The task is to find the biaxial strain in the (0001) plane at which WMoSe4 (P-6m2) has a minimum direct gap of 2.222 eV, within 0.030 eV, using PBE0 calculations in PySCF. The structures themselves come from an earlier relaxation with PBE+D3(BJ). The search is confined to -1.5, 0, +1.5 and +3 %, as these are the only settings at which runs can be made.

The first run, at 0 %, gives 2.575 eV.

Too high, then. To learn which way the value moves, a second calculation at +3 % follows, and it yields 2.232 eV. With that, the target of 2.222 eV is met within the tolerance after two runs.